One of 9 crystals that contain potassium is to be identified whose minimum direct gap comes to 6.2 eV, within 0.2 eV. The candidates are calculated in turn with GLLB-SC in GPAW. Structural relaxation preceded the calculations and was carried out with PBEsol.

The mean atomic mass of each candidate is already known and is listed in the following table.

| candidate | structure | mean atomic mass (u) |
|---|---|---|
| RbKSn2O3 | R-3m | 59 |
| KInTe2 | I4/mcm | 102 |
| K2Te | antifluorite | 69 |
| K2O | antifluorite | 31 |
| K2Se | antifluorite | 52 |
| K2S | antifluorite | 37 |
| K2AuSb | Cmcm | 99 |
| CsK2Sb | Heusler | 83 |
| K4ZnAs2 | R-3m | 53 |

For crystals that contain potassium, previous calculations indicate that the minimum direct gap is mostly smaller where the mean atomic mass is higher. The candidates are selected on this basis.

The search begins with CsK2Sb. Its minimum direct gap is 3.2 eV. Since the value is too low, the search moves to a lower mean atomic mass and takes K2Se (52 u), which yields 5.7 eV. This is too low, so a crystal with a lower mean atomic mass is taken next: K2S, with a mean atomic mass of 37 u. It gives 6.3 eV. This crystal is therefore the one sought, and the search ends.